I want the uniaxial stress of MoP (P6_3/mmc) to come to 7.7 GPa, within 0.8 GPa, and I search for the strain along [1-100] under uniaxial stress that achieves this with PBEsol calculations in the unnamed plane-wave code. Runs are available at -3, -1.5, +1.5 and +3 % and at no other setting.

I start at -3 % and get -8.8 GPa. The current result is too low. I use the fact that more stretching needs more tensile stress to choose the side, and run +1.5 %. The result is 4.1 GPa. A straight line through the last two runs reaches the target at about +2.8 %. The nearest setting available is +3 %, and it gives 8.0 GPa. The result lies within the tolerance, so I am done after three runs.